### Screening crystals that contain zinc by effective hole mass

Which of these 13 crystals that contain zinc has an effective hole mass of 0.33 mₑ, within 0.05 mₑ? I calculate the effective hole mass one candidate at a time, with PBE in VASP.

I start from the band gaps calculated earlier for each candidate.

\begin{tabular}{lrr}
\hline
candidate & structure & band gap (eV) \\
\hline
MgZn6CdS8 & P-42m & 1.95 \\
Mg2ZnCd2Hg3Te8 & Cm & 0.38 \\
Ca2Zn2SeS3 & P3m1 & 1.57 \\
YbZnS2 & R-3m & 2.17 \\
ZnCd3Te2Se2 & Cmm2 & 0.45 \\
ZnBe3O4 & Amm2 & 3.54 \\
Zn3CdTe2Se2 & Cmm2 & 0.65 \\
Zn6Te4SeS & C222 & 0.95 \\
Zn3Te2Se & Cmc2\_1 & 0.95 \\
Ba2ZnHgO4 & P2 & 1.64 \\
Zn3HgS4 & Cm & 1.09 \\
Zn2Cd2HgTe5 & Cm & 0.34 \\
Zn5TeS4 & I-4m2 & 0.94 \\
\hline
\end{tabular}

For crystals that contain zinc, I know from earlier results that the effective hole mass is mostly larger when the band gap is larger. I pick candidates accordingly.

1. Ca2Zn2SeS3 comes first. It gives 0.48 mₑ.
2. The result is above the target, so the next pick has a smaller band gap. That is Zn3HgS4, with 1.09 eV, and it gives 0.36 mₑ.

So this is the one, and I stop here.